We determine, through calculations with AM05 in SIESTA, the strain along [001] under uniaxial stress at which the density of HfO2 (P4_2/nmc) equals 10.863 g/cm³ within 0.020 g/cm³. Because the runs could be performed only at -2.4, -1.2, 0, +1.2 and +2.4 %, the search for the wanted value is restricted to these settings.

The first run, at +2.4 %, gives 10.454 g/cm³. The value so far was too low. Because stretching a crystal usually lowers its density, the next run used +1.2 %, which gave 10.552 g/cm³.

A straight line through the last two runs reaches the target at about -2.6 %. The nearest available setting is -2.4 %, which gives 10.853 g/cm³. The value is therefore acceptable, and the search concludes after three runs in total.